The question addressed was which of 11 crystals of space group Pm would have an effective electron mass of 0.308 mₑ with a tolerance of 0.030 mₑ. Calculations with PBEsol in GPAW were performed on one candidate at a time.

For each candidate, the band gap obtained in earlier calculations is listed in the table that follows.

```
candidate       band gap (eV)
Si3GeC2N8                1.66
Mg2Zn2Te3S               0.53
Na8Tl2Br2Cl3F5           1.48
Si2SnN4                  2.08
HfSi3GeSnN8              1.82
BaSrIn2As2               0.30
Cd10Te8SeS               0.31
Cs3RbBa4I12              3.59
Cs2Mg2I3Br2Cl            3.55
AlGaIn2SeS3              1.08
Al3InAs3P                1.03
```

The choice of candidates was guided by earlier results for crystals of space group Pm, in which the effective electron mass was mostly larger where the band gap was larger.

1. For Cd10Te8SeS, the first candidate, the calculated effective electron mass was 0.052 mₑ.
2. As the value fell short of the target, the next candidate was AlGaIn2SeS3, whose band gap was larger at 1.08 eV. The result was 0.357 mₑ.
3. A straight line through the last two results put the target at a band gap of about 0.96 eV. Of the candidates left, Al3InAs3P came nearest, at 1.03 eV, and it gave 0.280 mₑ.

With this result the search was complete, as the crystal met the target.